**Searching over strain along [0001] under uniaxial stress for a target minimum direct gap in B2SbAs (R3m)**

For B2SbAs (R3m), we look for the strain along [0001] under uniaxial stress that gives a minimum direct gap of 1.20 eV (within 0.01 eV). Calculations with PBE in CP2K 2026.2 will tell us. The available settings are -2, -1, 0, +1 and +2 %. No values in between can be computed here.

We begin with a run at +1 %. It returns 1.32 eV. That is too high. One run does not tell us which way to go. So we make a second run, at 0 %. It gives 1.28 eV. Draw a straight line through the last two runs. It reaches the target at about -2.0 %. The nearest available setting is -2 %. It gives 1.20 eV. This is close enough to the target of 1.20 eV. We stop here.